### The effective electron mass of crystals that contain sulfur and a search for a chosen value

Suppose we want a crystal with an effective electron mass of 0.34 mₑ, give or take 0.04 mₑ, among 9 crystals that contain sulfur. We calculate the effective electron mass of the candidates one by one with rVV10, using the unnamed plane-wave code.

The table below lists the band gap for each candidate, taken from earlier calculations.

| candidate | structure | band gap (eV) |
|---|---|---|
| GeSnSb4S8 | R-3m | 0.387 |
| SbAsS3 | C2/m | 0.624 |
| BePbS2 | P-6m2 | 1.014 |
| Hf3Se2S4 | P-3m1 | 0.637 |
| SiGe3S8 | I-42m | 0.747 |
| MoS2 | P6_3/mmc | 0.829 |
| HfPtS4 | P2/m | 0.680 |
| PtSnS4 | C2/m | 0.589 |
| Hg3BiSbS2Cl8 | Cm | 2.656 |

Earlier results for crystals that contain sulfur show that those with a larger band gap mostly have a larger effective electron mass. We used this to guide our choice of candidates.

The calculation for MoS2, the first candidate, gives 0.67 mₑ.

The result is above the target. Following the rule of thumb, we turn to a smaller band gap and try GeSnSb4S8 (0.387 eV), which gives 0.23 mₑ.

A linear estimate from the last two results points to a band gap of roughly 0.497 eV. Among the crystals not yet calculated, PtSnS4 is nearest at 0.589 eV, and we obtain 0.41 mₑ.

In all, three runs were made. Read together with the rule behind the search, their results put the band gap of the wanted crystal between 0.387 eV and 0.589 eV. No remaining candidate has a band gap in that range, so the search ends without a result. The closest was PtSnS4, at 0.41 mₑ.